We want to find the biaxial strain in the (001) plane at which CoCuTe4 (P2_1/c) has a density of 8.240 g/cm³, give or take 0.020 g/cm³. To do so, we run calculations with PET-OMAD-S in UPET 0.3.1. It helps to keep in mind that the calculations cover just -1.5, 0, +1.5 and +3 %, and nothing beyond these settings.

We begin at 0 %, which gives 8.104 g/cm³. It is known that stretching a crystal usually lowers its density. Because the result obtained so far is too low, the next run uses -1.5 %, and it yields 8.244 g/cm³. That result lies within the tolerance, and the search ends here, after two runs. Interpolated between the runs, the point of exactly 8.240 g/cm³ lies near -1.46 %.